Task: find which of 11 mercury-doped crystals that contain arsenic had a substitution energy of 0.74 eV, within 0.04 eV. The substitution energy was calculated with PET-OMat-S in UPET 0.3.1, one candidate at a time. The distance to the site's neighbours of each candidate was already known from earlier calculations:

```
candidate,crystal structure,defect,mean distance to neighbours (Å)
Al3Sb2As,P3m1,"Hg-doped, cell of 24 atoms",2.750
BAs,zinc blende,"Hg-doped, cell of 32 atoms",2.459
ZnCdSi2As4,I-4,"Hg-doped, cell of 64 atoms",2.663
GaAs,zinc blende,"Hg-doped, cell of 32 atoms",2.625
Ga5As4P,Cm,"Hg-doped, cell of 30 atoms",2.620
AlInAsP,Pmm2,"Hg-doped, cell of 32 atoms",2.620
Al3InSb3As,R3m,"Hg-doped, cell of 32 atoms",2.783
GaIn3As4,R3m,"Hg-doped, cell of 32 atoms",2.676
Ga6Sb5As,Pmm2,"Hg-doped, cell of 24 atoms",2.785
AlIn2As3,Imm2,"Hg-doped, cell of 30 atoms",2.662
Cu3AsS4,Pmn2_1,"Hg-doped, cell of 32 atoms",2.579
```

Among mercury-doped crystals that contain arsenic, a larger distance to the site's neighbours had mostly gone with a lower substitution energy in earlier results. The search was steered by this.

The first crystal calculated was Hg-doped Cu3AsS4, with a result of 0.81 eV. Above target, so the search went to Hg-doped Ga5As4P, whose distance to the site's neighbours of 2.620 Å is larger. Result: 1.35 eV. Against the rule of thumb, the value for Hg-doped Ga5As4P moved further from the target. So the distance to the site's neighbours was not the only factor, and the search continued. To bring the value down toward the target, a larger distance to the site's neighbours was tried: Hg-doped Al3Sb2As, at 2.750 Å, which gave 1.14 eV. Result too high. Moved to a larger distance to the site's neighbours with Hg-doped Ga6Sb5As (2.785 Å): 0.77 eV. The value fell within the tolerance, so the search ended with this crystal.